We want a crystal with a minimum direct gap of 1.376 eV, give or take 0.200 eV, from a set of 12 crystals that contain calcium. Each candidate gets its own HSE06 calculation in the unnamed plane-wave code. For reference, the table below gives the volume per atom of the candidates, taken from earlier calculations.

\begin{tabular}{lrr}
\hline
candidate & structure & volume per atom (Å³) \\
\hline
CaInAgSe3 & Cm & 30.691 \\
CaCu2SnSe3S & Cm & 25.168 \\
CaCd3O4 & Pm-3m & 13.179 \\
CaCuAs & P6\_3/mmc & 20.123 \\
Ba2Na4SrCaBi4 & C2/m & 34.053 \\
CaO & rock salt & 13.808 \\
Ca2C & antifluorite & 20.549 \\
Ca2SnO4 & Pbam & 13.013 \\
Ca2PN3 & Cmce & 12.512 \\
CaPbO3 & R-3 & 14.351 \\
CaWS4 & I4\_1/a & 24.623 \\
SrCaO2 & P4/mmm & 15.564 \\
\hline
\end{tabular}

For crystals that contain calcium, the volume per atom and the minimum direct gap have mostly moved in opposite directions in earlier results. So we pick candidates with that in mind. We start with Ba2Na4SrCaBi4 and get 0.508 eV. That is below the target. A crystal with a smaller volume per atom should help, so CaCu2SnSe3S (25.168 Å³) is next, giving 1.605 eV. The result is too high. We move to CaInAgSe3, whose volume per atom is larger at 30.691 Å³, and get 1.320 eV. This is the crystal we were looking for, so the search stops here.